### Search over strain along [001] under uniaxial stress for the target uniaxial stress of HfSiO4 (I4_1/amd)

Runs with PBEsol in GPAW 26.7.0 determine at which strain along [001] under uniaxial stress the uniaxial stress of HfSiO4 (I4_1/amd) equals 4.015 GPa, within 0.400 GPa. We can run calculations only at -1, -0.5, +0.5 and +1 %.

At -1 %, the first calculation yields -4.125 GPa. The current result is too low, and more stretching needs more tensile stress. The next run therefore uses +0.5 % and yields 1.965 GPa. A straight line through the two latest results meets the target near +1.00 %, so the next run uses +1 % and returns 3.862 GPa. That is within the tolerance, which ends the search after three runs.

The table below lists all runs described above in the order in which they were made.

```
strain (%)  uniaxial stress (GPa)
-1                         -4.125
0.5                         1.965
1                           3.862
```